# A search over crystals that contain nitrogen for a given effective hole mass

Using LDA in SIESTA, the effective hole mass of 10 crystals that contain nitrogen is calculated one at a time until one comes to 0.430 mₑ, within 0.020 mₑ. The crystal structures were relaxed beforehand with a different method, r2SCAN.

For reference, these are the band gaps of the candidates, known from earlier calculations:

```
candidate      structure  band gap (eV)
ScAl3In4N8            Pm            1.2
Al4GaP4N            Imm2            0.5
YSc2Al2N5           C2/m            0.7
Y2Sc4AlIn3N10         C2            1.1
Zr3Si3N8              R3            2.3
YSc2AlInN5          Imm2            0.6
Mg2TaN3             C2/m            1.1
AlGaInN3          P6_3mc            1.1
Sc3GaN4             C2/m            0.5
ZrHfN2O               Cm            1.7
```

What helps here is that, for crystals that contain nitrogen, earlier results show a larger band gap mostly going with a larger effective hole mass. I picked candidates on that basis.

1. Starting with ZrHfN2O, the result was 0.842 mₑ.
2. That is too high, so the next candidate has a smaller band gap: Y2Sc4AlIn3N10, with 1.1 eV. It gave 0.597 mₑ.
3. A straight line through the last two results puts the target at a band gap of about 0.7 eV. Of the candidates left, YSc2Al2N5 comes nearest, at 0.7 eV, and it gave 0.458 mₑ.
4. From the two latest results, a straight line suggests a band gap of roughly 0.6 eV. Among the remaining candidates, YSc2AlInN5 is closest with 0.6 eV. Its result was 0.420 mₑ.

Since that is close enough to 0.430 mₑ, this crystal is the one the search was meant to find, and the search ends after four runs.